The aim of this search is to find the pressure at which the minimum direct gap of H4C9N2O (C2/m) reaches 1.68 eV, within 0.01 eV. The question is answered with r2SCAN+D3(BJ) calculations in the unnamed plane-wave code. Runs can be carried out only at 0, 1, 2 and 4 GPa, so the answer has to be found among these settings.

The initial run is made at 0 GPa and gives 1.77 eV. With the first run at an extreme setting and its value too high, all remaining choices lay on one side. Of these, 1 GPa was taken next. Its result was 1.68 eV. This is close enough to the target to end the search, which took two runs in total.